Search for a given volume per atom among crystals that contain magnesium

For 13 crystals that contain magnesium, the volume per atom is calculated successively with vdW-DF in SIESTA until one is found with a value of 22.182 Å³, within 0.700 Å³. The following table lists the candidates together with their mean atomic mass, which is already known.

```
candidate            mean atomic mass (u)
MgZrSeC (P3m1)                      51.63
SrMg3 (Fm-3m)                       40.13
Mg2ZrTiO6 (Fm-3m)                   28.37
CaMg3 (Fm-3m)                       28.25
Mg8Si3Ge (Pm-3m)                    29.28
MgCdTe2 (P3m1)                      97.98
MgSi2GeN4 (I-4)                     26.14
Mg2ZnCdO4 (R3m)                     36.30
LiMg (P4/mmm)                       15.62
MgCdS2 (P3m1)                       50.21
LiMgH2 (P4/mmm)                      8.32
Li2Mg (cubic Laves)                 12.73
Mg4SiGe (P4/mmm)                    32.99
```

In crystals that contain magnesium, a higher mean atomic mass has usually been associated with a larger volume per atom. This observation, limited to crystals that contain magnesium, guides the order in which candidates are examined.

Starting with SrMg3, the calculated volume per atom amounts to 28.996 Å³. Since the value exceeds the target, the search turns to a crystal with a lower mean atomic mass, namely LiMg (15.62 u). The result is 20.720 Å³. The last two results, taken along a straight line, suggest a mean atomic mass near 19.95 u. Among those not yet calculated, MgSi2GeN4 comes closest at 26.14 u. Its result is 12.063 Å³. For MgSi2GeN4, the result moved away from the target in spite of the rule of thumb. Evidently the mean atomic mass is not all that matters, and further candidates are considered. As the result is too low, Mg4SiGe is chosen next, its mean atomic mass of 32.99 u being higher. It produces 22.504 Å³. The result matches the target of 22.182 Å³, so this crystal is the one sought, found after four runs.